Calculations with PBEsol in ABINIT 10.8.3 are used to find the biaxial strain in the (0001) plane at which the volume per atom of Sc2GaInO6 (P-3m1) comes to 12.45 Å³, to within 0.03 Å³. Calculations are available only at -2, -1, 0, +1 and +2 %.

A first calculation at +1 % yields 12.28 Å³.

The value obtained so far is too low. Since stretching a crystal usually gives it more volume, the next setting is +2 %, which gives 12.44 Å³. The value is thus close enough to the target of 12.45 Å³, and the search concludes.